The task is to find, among 10 crystals of three elements, one whose heat capacity at 300 K is 26.39 J/(K·mol of atoms), within 0.30 J/(K·mol of atoms). I calculate candidates one by one with r2SCAN in VASP. For each candidate, the mean atomic mass is already known. The table gives it.

\begin{tabular}{lr}
\hline
candidate & mean atomic mass (u) \\
\hline
IrSbSe (P2\_13) & 131 \\
MgHgO2 (R-3m) & 64 \\
Al6AsN5 (P31m) & 26 \\
TlAgTe (Pnma) & 147 \\
Si3SnO8 (Cmmm) & 28 \\
TiGa3N4 (Pm-3m) & 39 \\
Ga3InN4 (Cm) & 48 \\
Co3IrSi4 (R3) & 60 \\
K2PdCl4 (P4/mmm) & 47 \\
Al3AsP2 (Imm2) & 36 \\
\hline
\end{tabular}

For crystals of three elements, earlier results show the mean atomic mass and the heat capacity at 300 K mostly rising together. I use this to pick the next candidate. The first candidate is Al6AsN5, with a heat capacity at 300 K of 16.71 J/(K·mol of atoms). Too low, so I move to a higher mean atomic mass. TlAgTe has 147 u and comes out at 26.18 J/(K·mol of atoms). It falls within the tolerance, so this crystal is the one, found after two runs.